For Sn4Se5S3 (Cm), we searched for the biaxial strain in the (010) plane at which the minimum direct gap equals 0.461 eV to within 0.002 eV, using PBEsol as implemented in GPAW 26.7.0 with local orbitals. The crystal structures used here had been relaxed beforehand with r2SCAN. Only the settings -2, -1, 0, +1 and +2 % are accessible in these calculations.

At 0 %, the first calculation yields 0.419 eV. This lies below the target. To learn in which direction the value changes, a second run was made at −1 %, giving 0.461 eV. With 0.461 eV at −1 %, the target is met, after two runs.